The question considered here is at which biaxial strain in the (100) plane the volume per atom of Si4GeC5 (Cm) reaches 11.233 Å³, to within 0.050 Å³. It is answered by calculations with PET-OMat-S in UPET 0.3.1. The available settings are restricted to 0, +1.5, +3 and +4.5 %, and no intermediate values can be computed.

The search begins at +3 %, where the value obtained is 11.611 Å³. The next run uses 0 % and gives 11.090 Å³. This setting was chosen because the value so far was too high, and stretching a crystal usually gives it more volume.

According to a straight line through the last two points, the target lies at about +0.8 %. Of the available settings, +1.5 % is nearest. It yields 11.342 Å³. The search ends without a setting that satisfies the tolerance. The closest result, 11.342 Å³, belongs to +1.5 %. The target of 11.233 Å³ lies between the results for 0 % and +1.5 %, and a straight line between them meets it at about +0.9 %.